## Search among crystals that contain tin for a given mean nearest-neighbour distance

This experiment searches 12 crystals that contain tin for a mean nearest-neighbour distance of 2.56 Å, with a tolerance of 0.02 Å. The mean nearest-neighbour distance of each candidate is obtained separately with rev-vdW-DF2 in CP2K.

Known mean atomic mass of the candidates:

```
candidate           mean atomic mass (u)
MoSnTe4 (P3m1)                       121
Sn6Te2SeS3 (C2/m)                     95
ReSnSe2S2 (P3m1)                      88
ZrSnSe2S2 (Pm)                        72
Sn4P3 (R-3m)                          81
Nb3SnS8 (Imm2)                        54
HfSnTe4 (P3m1)                       135
Si6Ge2Sn3C (Cm)                       57
PtSn2Se2S4 (P-3m1)                    80
GeSn2C (P-4m2)                        81
AuSn (NiAs type)                     158
Ge3SnTe2Se2 (Pm)                      94
```

Earlier work on crystals that contain tin shows that a higher mean atomic mass is mostly found together with a larger mean nearest-neighbour distance, and this is used to direct the search.

Sn6Te2SeS3 is calculated first, giving a mean nearest-neighbour distance of 2.97 Å. Since the value lies above the target, Nb3SnS8 is chosen for its lower mean atomic mass of 54 u. Its result is 2.50 Å. A straight line through the last two results puts the target at a mean atomic mass of about 59 u. Of the remaining candidates, Si6Ge2Sn3C (57 u) comes nearest, and it gives 2.35 Å. For Si6Ge2Sn3C the value moved in the wrong direction. The mean atomic mass is thus not the only factor, and further candidates are calculated. Since the value lies below the target, ReSnSe2S2 is chosen for its higher mean atomic mass of 88 u. Its result is 2.57 Å. The result matches the target of 2.56 Å, so this crystal is the one looked for, found after four runs.